# Finding the biaxial strain in the (001) plane that gives TiSnPb2O6 (P4mm) the mean nearest-neighbour distance we want

We want the biaxial strain in the (001) plane at which the mean nearest-neighbour distance of TiSnPb2O6 (P4mm) reaches 2.0515 Å, within 0.0010 Å, and we find it with r2SCAN calculations in the unnamed code. Here the calculations cover -2, -1, 0, +1 and +2 % and no other settings.

The first run, at +1 %, gives 2.0564 Å.

Right now we are too high. Here the physics helps: stretching a crystal usually moves its atoms apart. That points us to 0 %, which gives 2.0509 Å.

That falls inside the tolerance around the target, and we are done after two runs.